Crystals of four elements: screening by minimum direct gap

10 crystals of four elements. Looking for a minimum direct gap of 1.12 eV (within 0.10 eV). One calculation per candidate, PBE in SIESTA 5.4.2. Each candidate already has a calculated formation energy. The values are below.

| candidate | structure | formation energy (eV/atom) |
|---|---|---|
| Bi2Sb2Te3Se3 | Cm | -0.27 |
| TiSi2SnO8 | Cmmm | -2.29 |
| ScAlIn2O6 | R3 | -2.39 |
| YAlGa2O6 | R3 | -2.51 |
| V2MnCoSb2 | R3m | -0.09 |
| LaYSc2O6 | P4/mmm | -3.32 |
| ZrSi4GeN8 | R3m | -0.84 |
| Cd2Pb8Te5S5 | Cm | -0.47 |
| HfAl2PbO6 | R32 | -2.65 |
| NaSbSeS | R3m | -0.69 |

We pick using a trend seen before in crystals of four elements. Those with a higher formation energy mostly have a smaller minimum direct gap. The trend is not assumed beyond crystals of four elements.

TiSi2SnO8 first. Result: 1.69 eV.

The value is too high. With a higher formation energy of -0.84 eV/atom, ZrSi4GeN8 is next and gives 1.24 eV.

Linear estimate for formation energy: -0.45 eV/atom. Cd2Pb8Te5S5 is closest among those left, with -0.47 eV/atom. Value 1.01 eV.

From the last two results, a straight line points to a formation energy of about -0.65 eV/atom. Ran NaSbSeS (-0.69 eV/atom): 1.18 eV.

This is the crystal we were looking for. The search ends.